**Choosing the thickness of a film with (110) faces that gives In2PN (Pmc2_1) a wanted band gap**

At which thickness of a film with (110) faces does the band gap of In2PN (Pmc2_1) come to 0.44 eV, within 0.03 eV? This is answered with calculations in SIESTA 5.4.2, using WC. Before these calculations, the structures were relaxed with another method. That method was PBEsol. The available settings are limited to 6.6, 10, 13.3 and 16.6 Å.

We begin with a run at 13.3 Å. This gives 0.54 eV. The value so far is too high. The direction of change is not yet known. A run at 10 Å is made to find it. It gives 0.75 eV. The value moved away from the target. We therefore try 16.6 Å, in the opposite direction. This gives 0.42 eV. That meets the target of 0.44 eV. No further runs are needed.

The table below gives each run in turn. The sequence matches the order of the work.

| thickness (Å) | band gap (eV) |
|---|---|
| 13.3 | 0.54 |
| 10 | 0.75 |
| 16.6 | 0.42 |